## Matching a target elastic constant C11 within crystals of three elements

Using PBEsol in the unnamed plane-wave code, I calculate the elastic constant C11 of one candidate at a time, looking among 9 crystals of three elements for a value of 189 GPa within 10 GPa.

Known volumes per atom from earlier calculations, one per candidate:

\begin{tabular}{lr}
\hline
candidate & volume per atom (Å³) \\
\hline
NaTaO3 (R3c) & 11.855 \\
Mo2SbP (P-6m2) & 16.465 \\
Zn5Cd2S7 (R3m) & 20.687 \\
HfNbN (P3m1) & 14.214 \\
ZrNbSi (P3m1) & 18.840 \\
ScAlAu (P6\_3mc) & 17.933 \\
ZnGeO3 (R-3) & 9.908 \\
V2CrFe (Heusler) & 11.548 \\
Rb2SeBr6 (Fm-3m) & 31.854 \\
\hline
\end{tabular}

Among crystals of three elements, a larger volume per atom has mostly gone with a lower elastic constant C11 in earlier results. This guides which candidate I try next.

My first run is for Mo2SbP. The elastic constant C11 is 271 GPa. The result is above the target. Next is Zn5Cd2S7, whose volume per atom is larger at 20.687 Å³. It gives 108 GPa. Fitting a straight line to the last two results gives a volume per atom of about 18.589 Å³. The nearest candidate left is ZrNbSi, at 18.840 Å³, which gives 177 GPa. A straight line through the last two results puts the target at a volume per atom of about 18.519 Å³. Of those left, ScAlAu comes nearest (17.933 Å³), and it gives 236 GPa. Outcome: no match. By my results and the rule guiding the search, the wanted volume per atom lies between 17.933 Å³ and 18.840 Å³. None of the candidates I have not yet tried falls inside those bounds. The closest was ZrNbSi, at 177 GPa.